Which of 10 crystals that contain rubidium has a mean nearest-neighbour distance of 2.91 Å, to within 0.06 Å? The mean nearest-neighbour distance is obtained candidate by candidate from PET-OMat-S calculations in UPET. Already known for all candidates is the mean atomic mass, shown in the table below.

```
candidate    structure  mean atomic mass (u)
CsRbPb2Cl6      P4/mmm                  84.5
Rb2PtF6          P-3m1                  53.3
Rb3Bi         P6_3/mmc                 116.3
Cs3RbAu7Sn2        R3m                 161.6
RbAgO           I4/mmm                  69.8
RbKDy2S4          C2/m                  72.2
RbKInAgCl6       F-43m                  56.0
Rb2TeI6          Fm-3m                 117.8
Rb5Sr2Bi3       I4/mmm                 123.0
Rb2As3            Fmmm                  79.1
```

Earlier results for crystals that contain rubidium show that those with a higher mean atomic mass mostly have a larger mean nearest-neighbour distance. This trend guides the choice of candidates.

RbAgO is taken first and gives 2.34 Å. A result below the target calls for a crystal with a higher mean atomic mass. The next candidate, Rb3Bi (116.3 u), gives 3.81 Å. Joining the two latest results by a straight line gives a mean atomic mass of roughly 87.8 u for the target. Among those left, CsRbPb2Cl6 (84.5 u) is nearest, and its result is 3.09 Å. A linear estimate from the last two results puts the target near a mean atomic mass of 76.6 u. The nearest remaining candidate is Rb2As3, at 79.1 u, which yields 2.92 Å. This crystal is therefore the one sought, and the search ends.